AgInTe2 (I-42d): which pressure gives a change in volume per atom of −4.107 %, to within 0.100 %? Calculations with HISS in the unnamed plane-wave code should answer this. Possible settings for the runs: 0.5, 1, 1.5 and 2 GPa only.

First run at 1.5 GPa: −3.183 %. Since the value is too high and one run cannot show the trend, a run at 1 GPa follows. It gives −2.188 %. The last two runs, joined by a straight line, meet the target at roughly 1.96 GPa. Using 2 GPa, the nearest available, gives −4.119 %. That meets the target of −4.107 % within tolerance. No further runs needed.